Crystals that contain yttrium: selection by mean nearest-neighbour distance

Among 9 crystals that contain yttrium, we look for one with a mean nearest-neighbour distance of 3.05 Å ± 0.05 Å. Candidates are calculated one by one with WC in Quantum ESPRESSO 7.5. Already known for every candidate is its mean atomic mass:

```
candidate,structure,mean atomic mass (u)
LaYMgO4,I4mm,45.16
LaYAl2O6,R32,37.78
Y3TlC,Pm-3m,96.62
YTl3,Cu3Au type,175.51
Y2VAsO8,I-4m2,35.97
YNi2B2C,I4/mmm,39.99
YP,rock salt,59.94
YAl2Si2,P-3m1,39.81
YAsO4,I4_1/amd,37.97
```

In earlier results for crystals that contain yttrium, mean atomic masses and mean nearest-neighbour distances mostly rise together. A higher mean atomic mass thus suggests a larger mean nearest-neighbour distance. First candidate: LaYAl2O6, with 1.99 Å. The result is below the target. A higher mean atomic mass is needed, so Y3TlC (96.62 u) comes next and gives 2.64 Å. Too low, so next a crystal with a higher mean atomic mass: YTl3, at 175.51 u. It gives 3.31 Å. After three runs, the search ends without a match. The results so far and the rule that guided the search put the wanted mean atomic mass between 96.62 u and 175.51 u, but no untried candidate falls in that range. The closest result was that of YTl3, at 3.31 Å.